Which strain along [111] under uniaxial stress brings the density of TaC (rock salt) to a set value

The task is to find the strain along [111] under uniaxial stress at which the density of TaC (rock salt) reaches 14.613 g/cm³, within 0.007 g/cm³. We answer it with PET-OMAD-S calculations in UPET. Calculations are available only at -1.5, -0.75, 0, +0.75 and +1.5 %, so the answer has to be chosen from among these settings.

The search opens with a run at 0 %, which gives 14.642 g/cm³. The result up to now is too high. It is known that stretching a crystal usually lowers its density, so the setting should be changed in that sense, and we therefore try +0.75 %, obtaining 14.610 g/cm³.

This is within the tolerance, so the search ends here after two runs. By interpolation between the runs, the exact target of 14.613 g/cm³ corresponds to about +0.680 %.